### In search of the right biaxial strain in the (001) plane: the volume per atom of KTaO3 (cubic perovskite)

At which biaxial strain in the (001) plane does the volume per atom of KTaO3 (cubic perovskite) reach 13.46 Å³, within 0.04 Å³? Calculations with PW91 in GPAW are used to answer this question. Calculations are available only at the following settings: -2, -1, 0, +1 and +2 %.

The first run, at +1 %, gives 13.24 Å³. It is well established that stretching a crystal usually gives it more volume. As the current result was too low, the setting +2 % was the sensible next choice, and it returned 13.46 Å³. The result falls within the tolerance, which concludes the search.